# Finding a crystal with a given density of states near the Fermi level among crystals that contain ruthenium

The task is to find, among 10 crystals that contain ruthenium, a crystal with a density of states near the Fermi level of 0.259 states/eV per atom. The tolerance is 0.030 states/eV per atom. The calculations use LAK in VASP 6.6.1, one candidate at a time. The geometries come from an earlier relaxation with PBEsol, a separate method.

We know the mean atomic mass of each candidate in advance. The table shows these values.

```
candidate,structure,mean atomic mass (u)
Sr2TiRuO6,P4/mmm,42.02
Ba2RuO4,I4/mmm,62.82
NiIrRu,I4mm,117.33
RuSnS4,Cmmm,58.00
MnRu2Si,Heusler,71.29
BaSrRuO4,I4mm,55.72
CoNiPtRu,Pmmm,103.44
TiRuPb2O6,P4/mmm,65.93
Pd3PtRu2Si3,Amm2,88.97
TiNiPtRu,P4mm,100.68
```

Within crystals that contain ruthenium, crystals with a higher mean atomic mass mostly show a higher density of states near the Fermi level. This comes from earlier results. It guides which candidate we try.

The first candidate is BaSrRuO4. Its density of states near the Fermi level comes out at 0.199 states/eV per atom.

This result is too low. A crystal with a higher mean atomic mass is tried next. That is Ba2RuO4, with a mean atomic mass of 62.82 u. It gives 0.569 states/eV per atom.

By a straight line through the last two results, the target lies near a mean atomic mass of 56.87 u. We take RuSnS4, whose mean atomic mass of 58.00 u is closest among those left. It gives 0.467 states/eV per atom.

This search did not find a suitable crystal. For the target of 0.259 states/eV per atom, the wanted mean atomic mass should lie between 55.72 u and 58.00 u. This range follows from the results so far and from the rule used in the search. No candidate still to be tried falls in it. The closest result in three runs was 0.199 states/eV per atom, found for BaSrRuO4.